**Dependence of the mean nearest-neighbour distance of Al2GaInO6 (Cm) on biaxial strain in the (100) plane**

This section finds, by SevenNet-l3i5 calculations in SevenNet, the biaxial strain in the (100) plane at which the mean nearest-neighbour distance of Al2GaInO6 (Cm) comes within 0.002 Å of 1.879 Å. Calculations are available only at -3, -1.5, 0, +1.5 and +3 %.

The search begins at +1.5 % with a result of 1.872 Å.

It is known that stretching a crystal usually moves its atoms apart. As the value so far is too low, the search continued with +3 %. The result was 1.879 Å. This meets the target within the tolerance. No further runs were made.